We look for the strain along [11-20] under uniaxial stress that brings the uniaxial stress of PtSn2Se6 (P-3m1) to -1.258 GPa, to within 0.200 GPa, with PBE+D3(BJ) calculations run in GPAW 26.7.0. Runs can be done only at -2.4, -1.2, +1.2 and +2.4 %.

Starting point: -2.4 %, giving -2.429 GPa.

So far the result is too low, and more stretching needs more tensile stress. The search therefore moves to -1.2 % and obtains -1.156 GPa.

The result is close enough to -1.258 GPa, and the search ends here.